# Finding the biaxial strain in the (110) plane that gives CdTe (zinc blende) a wanted density

Our aim is to tune the biaxial strain in the (110) plane until the density of CdTe (zinc blende) equals 5.72 g/cm³ within 0.01 g/cm³, with every step computed using r2SCAN+D4 in VASP 6.6.1. Runs can be made at -1.5, -1, -0.5 and 0 %, but not at values in between or beyond these.

At -1.5 %, the initial run gives a value of 5.81 g/cm³.

The result up to this point is too high. It is known that stretching a crystal usually lowers its density, so the setting has to be shifted accordingly, and with -1 % the calculation gives 5.78 g/cm³.

A straight line through the last two runs reaches the target at about 0.00 %. The nearest available setting is 0 %, and there the result is 5.72 g/cm³.

This meets the target of 5.72 g/cm³ within the tolerance, and so the search is finished.